## LiMg6MnO8 (P4/mmm): adjusting biaxial strain in the (100) plane to obtain a required maximum atomic spin moment

The aim is to find the biaxial strain in the (100) plane at which LiMg6MnO8 (P4/mmm) attains a maximum atomic spin moment of 3.11 μB (tolerance 0.01 μB). Calculations with PBEsol in the unnamed code are used to answer this. Calculations are available only at the following settings: -2, -1, 0, +1 and +2 %.

The run at 0 % returns 3.16 μB. This is too high. As a single run does not show which direction to take, a second run is made at +1 %. It gives 3.18 μB. A linear estimate from the last two results places the target near -2.5 %. At -2 %, the closest setting available, the value is 3.11 μB. This lies within the tolerance, and the search ends here.

The complete record of runs, in the order in which they were made, is as follows.

| strain (%) | max. spin moment of an atom (μB) |
|---|---|
| 0 | 3.16 |
| 1 | 3.18 |
| -2 | 3.11 |